**Finding a crystal with the wanted formation energy among crystals that contain lithium**

I was looking for one among 11 crystals that contain lithium with a formation energy of -1.1421 eV/atom, to within 0.1000 eV/atom. Each candidate was calculated in turn in VASP 6.6.1 using PBEsol. The mean nearest-neighbour distance of each candidate was already known from earlier calculations:

```
candidate          structure  mean nearest-neighbour distance (Å)
Li6AsP                P4/mmm                                 2.68
NaLiMn3Te4                Cm                                 2.74
LiPbBr3     cubic perovskite                                 3.16
LiZn13                 Fm-3c                                 2.58
Li3P                P6_3/mmc                                 2.46
NaLiNb2O6                R3m                                 1.96
Li2Lu            cubic Laves                                 3.01
LiBiO3                   R-3                                 2.10
LiPt3B                P6/mmm                                 2.25
Li2VF6              P4_2/mnm                                 1.88
Li12Bi3Sb              Pm-3m                                 2.85
```

Earlier results for crystals that contain lithium showed that those with a larger mean nearest-neighbour distance mostly had a higher formation energy, so I used that to guide the choice. The search began with NaLiMn3Te4, for which I got -0.2184 eV/atom. That was too high, so I took a crystal with a smaller mean nearest-neighbour distance next: LiPt3B, with a mean nearest-neighbour distance of 2.25 Å. It gave -0.4781 eV/atom. Too high, so I moved to a smaller mean nearest-neighbour distance and tried NaLiNb2O6, whose mean nearest-neighbour distance is 1.96 Å. The result was -2.5892 eV/atom. A straight line through the last two results put the target at a mean nearest-neighbour distance of about 2.16 Å. Of the crystals left, LiBiO3 came nearest (2.10 Å), and it gave -1.2795 eV/atom. After four runs, I stopped the search with nothing found. The target was -1.1421 eV/atom. The results and the search rule put the wanted mean nearest-neighbour distance between 2.10 Å and 2.25 Å, and no candidate left untried had a mean nearest-neighbour distance there. The nearest we got was LiBiO3, with -1.2795 eV/atom.